We look for the strain along [11-20] under uniaxial stress that brings the minimum direct gap of BeO (wurtzite) to 7.462 eV within 0.010 eV, using PBE in Quantum ESPRESSO. The set of possible settings consists of 0, +1, +2 and +3 % and nothing in between.

The search begins at +3 %, which gives 7.233 eV. We start at the end of the available settings, and the value comes out too low. The remaining settings all lie on one side, so we take +1 % next and find 7.391 eV. Through the last two results, a straight line hits the target near +0.1 %. At 0 %, the nearest setting we can use, we get 7.469 eV. The result meets the target 7.462 eV within the tolerance, and we stop here after three runs.